# Looking through crystals that contain strontium for a given density

We search 13 crystals that contain strontium for a density of 6.7 g/cm³, within 0.1 g/cm³, calculating one candidate at a time with SevenNet-l3i5 in SevenNet.

Here is the mean atomic mass for all the candidates, known before we begin:

```
candidate              mean atomic mass (u)
Sr2YNbO6 (P4/mmm)                      45.3
BaSrHfTiO6 (P4_2/mmc)                  54.7
Sr2HfPbO6 (Fm-3m)                      65.7
Sr2Fe2O5 (P4/mmm)                      40.8
SrCa3O4 (R-3m)                         34.0
Sr3Ru2O7 (I4/mmm)                      48.1
SrLi2TaNbO7 (P4/mmm)                   40.6
Sr3Ti2SnO9 (P4/mmm)                    41.4
BaSrZrHfO6 (Cm)                        59.1
SrTiO3 (P4/mbm)                        36.7
SrPbSb4O12 (P-31m)                     54.1
SrAlP (P4/nmm)                         48.5
BaSr3Mn4O12 (P-6m2)                    40.6
```

For crystals that contain strontium, earlier results tell us something useful: when the mean atomic mass is higher, the density is mostly higher too. So we let the mean atomic mass steer the search.

First up is SrTiO3. It comes out at 5.0 g/cm³. The result is below the target, so we go for a higher mean atomic mass. With SrAlP, at 48.5 u, we get 3.0 g/cm³. That goes against the rule of thumb: SrAlP takes us away from the target. Clearly mean atomic mass isn't the whole story, so we continue. Since we're below the target, we try Sr2HfPbO6, with its higher mean atomic mass of 65.7 u. It gives 7.3 g/cm³. That lands too high. We choose BaSrZrHfO6, which has a lower mean atomic mass of 59.1 u, and get 6.7 g/cm³. Here we find it: this is the crystal we are after.